The task is to pick out, among 12 crystals of space group R3, one with a band gap of 2.30 eV, within 0.20 eV. Each candidate is calculated in turn with revTPSS in VASP. The geometry of each crystal came from an earlier relaxation with PBEsol, a method other than the one used for the values here.

What is known beforehand is the mean atomic mass of each crystal, listed in the table below.

| candidate | mean atomic mass (u) |
|---|---|
| Ge3Sn3N8 | 49.0 |
| Li2TaNbO6 | 38.4 |
| TiFe2BiO6 | 46.5 |
| YSc2AlO6 | 30.2 |
| AlIn3O6 | 46.7 |
| Sc2AlInO6 | 32.8 |
| Sc2AlGaO6 | 28.3 |
| Co3NiSi3Ge | 49.0 |
| Ga2InSb3 | 103.3 |
| NiIr3Si4 | 93.5 |
| AlGa2InS6 | 47.4 |
| NaNb2AgO6 | 41.3 |

The choice is guided by a trend seen in earlier results for crystals of space group R3: those with a higher mean atomic mass mostly have a smaller band gap. The first candidate is Li2TaNbO6, and its band gap comes out at 3.56 eV. That is too high, so the next candidate should have a higher mean atomic mass: Ge3Sn3N8, with 49.0 u. It gives 0.72 eV. Following a straight line through the last two points leads to a mean atomic mass of about 43.1 u. The best match left is NaNb2AgO6, with 41.3 u, and the calculation returns 1.95 eV. The search closes here with nothing found. The results so far, read together with the rule that guided each choice, place the wanted mean atomic mass between 38.4 u and 41.3 u. No candidate left to try lies in that range, and the closest any result came was NaNb2AgO6's 1.95 eV.